Using tblite with GFN1-xTB, we search for the biaxial strain in the (001) plane at which the volume per atom of TiS2 (Fd-3m) equals 18.68 Å³, allowing 0.02 Å³. Runs can be performed at -0.75, 0, +0.75 and +1.5 %, but not at any intermediate setting.

At 0 %, the first result is 18.79 Å³.

So far the value is too high. We know that stretching a crystal usually gives it more volume, so the search continues with −0.75 % and obtains 18.67 Å³.

This lies within the tolerance, which completes the search.